The task is to find the biaxial strain in the (001) plane that gives ZrTi3Si4 (Pm) a mean nearest-neighbour distance of 2.528 Å, to within 0.002 Å. The runs use PET-OMAD-S in UPET. Calculations are available only at the following settings: 0, +1.2, +2.4 and +3.6 %.

The search begins at 0 %, with a result of 2.497 Å.

So far the result is too low. It is known that stretching a crystal usually moves its atoms apart. The search therefore continues with +2.4 % and obtains 2.529 Å.

This lies within the tolerance of the target, so the search ends after two runs.